This search looks for the biaxial strain in its plane at which the band gap of Bi5SbTe8Se (single layer) comes to 1.05 eV, to within 0.02 eV. HSE06@PBE calculations, run in GPAW. Structures were relaxed beforehand with r2SCAN. The available settings are -2, -1, 0, +1 and +2 %, and no others can be run.

At 0 % the result is 1.16 eV.

Above target. One run does not show which way to go, so −1 % is tried next: 1.26 eV.

Straight-line estimate: +1.1 %. Next run at +1 %, the nearest available, returns 1.06 eV.

That meets the target of 1.05 eV within tolerance. Search closed after three runs.